# The pressure of Ca2C (antifluorite) as a function of volume per atom

Calculations with PBE in VASP 6.6.1 are used to answer one question: at which volume per atom does Ca2C (antifluorite) reach a pressure of 0.2 GPa, within 0.3 GPa? Runs can only be made at 19.393, 20.054, 20.415, 20.675, 21.295 and 21.915 Å³.

A first calculation at 19.393 Å³ gives 4.2 GPa. Here the result is too high. Since a smaller volume means a higher pressure, we can tell where to look rather than guess. The next run uses 20.054 Å³, and it yields 2.0 GPa. Drawing a straight line through the last two results, we expect the target near 20.59 Å³. We run at 20.675 Å³, the closest setting available, and obtain 0.2 GPa. We are now within the tolerance, and the search is complete.

The runs described so far are gathered below. Each row is one run, listed in the order in which it was made.

```
volume per atom (Å³)  pressure (GPa)
19.393                           4.2
20.054                           2.0
20.675                           0.2
```